Calculations with PBEsol in VASP 6.6.1 serve to determine the share of Zn replaced by Be at which ZnSe (zinc blende) reaches a heat capacity at 300 K of 19.7 J/(K·mol of atoms), within 0.2 J/(K·mol of atoms). Calculations can be carried out only at the following settings: 0, 25, 50, 75 and 100 %.

The first run, at 75 %, gives 21.0 J/(K·mol of atoms).

A second run at 100 % is needed, as the value is too high and one point does not show the direction. It gives 19.8 J/(K·mol of atoms). The search is complete, since this value is within the tolerance.